The aim is to find a crystal among 14 crystals of space group P3m1 that contain sulfur whose maximum zone-centre phonon frequency without LO shift is 318.68 cm⁻¹, accurate to 10.00 cm⁻¹. Candidates are run one at a time with SevenNet-0 in SevenNet.

We already have the bulk moduli of all the candidates from earlier work:

| candidate | bulk modulus (GPa) |
|---|---|
| ZnCd2HgS4 | 53.71 |
| MgHg5Se3S3 | 44.65 |
| Hg2SeS | 44.23 |
| MgZn5Se3S3 | 59.34 |
| MgMn5Se3S3 | 51.73 |
| Mg3Se2S | 48.05 |
| Mg5HgSe2S4 | 47.66 |
| Zn2Be2SeS3 | 69.71 |
| MgCd5Se3S3 | 47.50 |
| Mn5HgSe2S4 | 51.28 |
| MgZn2SeS2 | 59.96 |
| Cd3HgSeS3 | 48.35 |
| Mg3HgS4 | 50.70 |
| ZnBeS2 | 75.83 |

The choice is guided by earlier results for crystals of space group P3m1 that contain sulfur, in which candidates with a higher bulk modulus mostly have a higher maximum zone-centre phonon frequency without LO shift. We start with Cd3HgSeS3, which gives 265.95 cm⁻¹. The result is too low. Choosing a higher bulk modulus, we take ZnCd2HgS4, whose bulk modulus is 53.71 GPa, and get 290.10 cm⁻¹. The last two results, taken on a straight line, reach the target at a bulk modulus of approximately 60.05 GPa. The candidate closest to this value is MgZn2SeS2 (59.96 GPa), for which the result is 332.45 cm⁻¹. The linear estimate from the last two results is a bulk modulus of about 57.93 GPa. The closest remaining candidate is MgZn5Se3S3, at 59.34 GPa, which gives 322.40 cm⁻¹. That makes this the crystal we were after, and the search is complete.